We search 12 crystals that contain titanium for a transverse speed of sound of 5.161 km/s, within 0.100 km/s. Candidates are calculated one by one with PBEsol in the unnamed plane-wave code.

The volume per atom of every candidate is known from earlier calculations. The table lists them.

```
candidate    structure  volume per atom (Å³)
TiAg3         P6_3/mmc                16.650
Ti2Al5Ru        P4/mmm                15.110
TiCoN2            P3m1                 9.539
ZrTiAl4O10        Amm2                10.642
Ti2NbSi4Ge2       C222                14.539
TiMoN            I-4m2                11.697
KBaTi2O6         Fm-3m                12.271
TiAl         NiAs type                16.301
TiCrCN          P4/mmm                 8.883
TiAl2Ir          I-4m2                14.530
HfTi2MoN4         Pmm2                 9.931
TiTaSi2           R-3m                16.247
```

Earlier results for crystals that contain titanium link the two properties: a larger volume per atom usually means a lower transverse speed of sound. We use this to choose.

We start with TiAg3, which gives 2.001 km/s. Since the value is too low, the next candidate has a smaller volume per atom. That is TiCoN2, with 9.539 Å³. Its result is 4.123 km/s. The result falls short of the target, so a smaller volume per atom is needed. TiCrCN has 8.883 Å³ and gives 5.473 km/s. No crystal was found. Judging by the results and the search rule, the wanted volume per atom lies between 8.883 Å³ and 9.539 Å³. Every untried candidate falls outside this window. The nearest value came from TiCrCN, with 5.473 km/s.